Pressure needed for the target lattice parameter c of Zr2Hf3N5 (R-3m)

Goal: the pressure at which the lattice parameter c of Zr2Hf3N5 (R-3m) reaches 38.6954 Å, within 0.0300 Å. Calculations with PET-OMAD-S in UPET answer this. Only the settings 0, 4, 8 and 12 GPa are available for runs.

Run 1 at 8 GPa gives 38.8588 Å. The value so far is too high. Since pressure usually shortens the lattice parameters, the next run used 12 GPa, which gave 38.6826 Å. This is close enough to the target, and the search ends after two runs.